**Setting the minimum direct gap of WMoTe4 (P-6m2) by biaxial strain in the (0001) plane**

The goal is the biaxial strain in the (0001) plane at which WMoTe4 (P-6m2) has a minimum direct gap of 1.240 eV, to within 0.007 eV. Each run uses GLLB-SC in GPAW 26.7.0. The structures were relaxed beforehand with rev-vdW-DF2. Runs are possible only at -1.5, -1, -0.5 and 0 %.

A first calculation at 0 % gives 1.227 eV. The result is too low, and the first run sat at the edge of the range. So only one direction is left. Running -1 % gives 1.301 eV. The target lies between the results at -1 % and 0 %. So we try -0.5 %, between them. It gives 1.263 eV. Result of the search: no setting fits. 1.240 eV sits between the values for the neighbours -0.5 % and 0 %, and both are too far off. The nearer is 0 %, at 1.227 eV. Joining the two results by a straight line gives about -0.18 %.

The table lists all runs in the order they were made.

| strain (%) | minimum direct gap (eV) |
|---|---|
| 0 | 1.227 |
| -1 | 1.301 |
| -0.5 | 1.263 |